This section determines the biaxial strain in the (001) plane that gives MnFeNi2 (I-4m2) a volume per atom of 11.79 Å³, within 0.01 Å³, from MEAM calculations in LAMMPS. The available settings are limited to 0, +1.2, +2.4 and +3.6 %.

At 0 %, the first calculation yields 11.59 Å³.

So far the result is too low. From physics, stretching a crystal usually gives it more volume. This points to +2.4 %, and the run gives 11.79 Å³. This satisfies the tolerance, and the search concludes.